Pressure as a handle on the density of MgCu2 (cubic Laves)

We look for the pressure at which MgCu2 (cubic Laves) has a density of 6.378 g/cm³, within 0.030 g/cm³, using PBE in Quantum ESPRESSO. Keep in mind that runs can be done only at 0, 3, 6, 9 and 12 GPa.

At 0 GPa, the first result is 5.782 g/cm³. Because pressure raises the density, a value that is too low calls for 6 GPa next. This run gives 6.106 g/cm³. A linear estimate from the last two runs puts the target near 11.0 GPa. We run at 12 GPa, the closest setting available, and get 6.392 g/cm³. This result is close enough to 6.378 g/cm³, so we stop here.

The runs described above are listed here in the sequence in which they were done.

| pressure (GPa) | density (g/cm³) |
|---|---|
| 0 | 5.782 |
| 6 | 6.106 |
| 12 | 6.392 |